Using PET-OMat-S in UPET, we look for the biaxial strain in the (0001) plane at which the density of Zn2SeS (P3m1) equals 4.679 g/cm³ to within 0.010 g/cm³. Keep in mind that calculations are available only at -1.5, 0, +1.5 and +3 %, so the answer has to be one of these settings.

The first run, at +3 %, gives 4.391 g/cm³. So far the result is too low. Recall that stretching a crystal usually lowers its density. Following that, we try 0 % next and obtain 4.583 g/cm³.

Drawing a straight line through the last two results, we expect the target at about -1.5 %. The nearest setting we can use is -1.5 %, and it gives 4.683 g/cm³. That is close enough to the target of 4.679 g/cm³, and the search ends after three runs.